Biaxial strain in the (001) plane as a control parameter for the volume per atom of Ni2PdPtGe4 (Pm)

The biaxial strain in the (001) plane at which the volume per atom of Ni2PdPtGe4 (Pm) reaches 14.885 Å³, within 0.030 Å³, was determined from MACE-MPA-0 calculations performed with MACE. The available settings are restricted to -2.4, -1.2, 0, +1.2 and +2.4 %.

A value of 15.183 Å³ resulted from the initial run at 0 %.

The value obtained so far was too high. Since stretching a crystal usually gives it more volume, the search moved to -2.4 %, which gave 14.888 Å³.

The deviation from the target of 14.885 Å³ is smaller than the tolerance, and the search was stopped at this point.